Finding the pressure that gives CsPt2Se3 (R-3m) the density we want

Which pressure gives CsPt2Se3 (R-3m) a density of 8.38 g/cm³, to within 0.07 g/cm³? We find out by calculating with PBE in GPAW 26.7.0. The settings we can actually compute are 0, 2, 4 and 6 GPa, and that is the full list.

We start at 0 GPa and get 7.02 g/cm³. Right now we are too low. Here the physics helps: pressure raises the density. That points us to 4 GPa, which gives 7.99 g/cm³. We take a linear estimate through the last two runs: about 5.6 GPa. The nearest available setting, 6 GPa, gives 8.34 g/cm³. We are within the tolerance now, so we can stop. In total it takes three runs.